Which of 12 crystals of space group Cmmm has a formation energy of −1.580 eV/atom within 0.100 eV/atom? Formation energy is calculated one candidate at a time with r2SCAN in GPAW.

Below are the volumes per atom of all candidates, as calculated earlier.

| candidate | volume per atom (Å³) |
|---|---|
| Zr3HfC2N2 | 12.41 |
| AlMo | 15.16 |
| CsAsI4 | 50.50 |
| RuWO4 | 10.83 |
| La2ScTaO7 | 14.28 |
| NbW3 | 16.38 |
| InFe5 | 13.39 |
| NbAl6W | 15.31 |
| AgRe | 15.95 |
| TaWO4 | 11.36 |
| Nb3WO8 | 11.56 |
| Ta2CuO6 | 11.52 |

Earlier results for crystals of space group Cmmm show that a larger volume per atom mostly goes with a higher formation energy. This guides the choice of candidates. The first candidate, Nb3WO8, gives −2.571 eV/atom. Since the target is undershot, the next candidate is NbW3, whose volume per atom is larger at 16.38 Å³, and it returns −0.046 eV/atom. A straight line through the last two results puts the target at a volume per atom of about 13.45 Å³. Nearest among those left is InFe5 (13.39 Å³), giving 0.096 eV/atom. Against the rule of thumb, the result for InFe5 moved away from the target. Volume per atom alone does not decide it. Search continues. With the value too high, the next choice is Zr3HfC2N2, which has a smaller volume per atom of 12.41 Å³ and gives −1.565 eV/atom. Close enough to −1.580 eV/atom, so this is the crystal sought.